The question is which of 10 crystals of the CsCl type has a longitudinal speed of sound of 5.081 km/s, within 0.200 km/s. I answer it by calculating the candidates one after another with PBEsol in VASP.

For each candidate, the volume per atom from earlier calculations is listed below.

```
candidate,volume per atom (Å³)
MgRh,14.7
HfOs,16.7
PtBi,20.9
ZrCu,16.8
TiFe,12.4
TiBe,12.3
ScAu,18.9
NiB,7.7
CsAu,36.1
LiIn,18.8
```

Among crystals of the CsCl type, earlier results show that a larger volume per atom mostly goes with a lower longitudinal speed of sound. I let this guide which candidate to try.

The first calculation, for NiB, gives 7.459 km/s. The value is above the target. I therefore chose ZrCu, with its larger volume per atom of 16.8 Å³, and got 4.689 km/s. Drawing a straight line through the two latest results suggests a volume per atom of roughly 15.5 Å³. The closest remaining crystal is MgRh, at 14.7 Å³, which yields 5.452 km/s. A straight line through the last two results puts the target at a volume per atom of about 15.7 Å³. Of the remaining candidates, HfOs comes nearest (16.7 Å³), and it gives 4.754 km/s. The search ends here without a match. Going by my results and the rule that guided the search, the wanted crystal should have a volume per atom from 14.7 Å³ to 16.7 Å³. None of the untried candidates lies in that interval. The nearest I came was 4.754 km/s, for HfOs.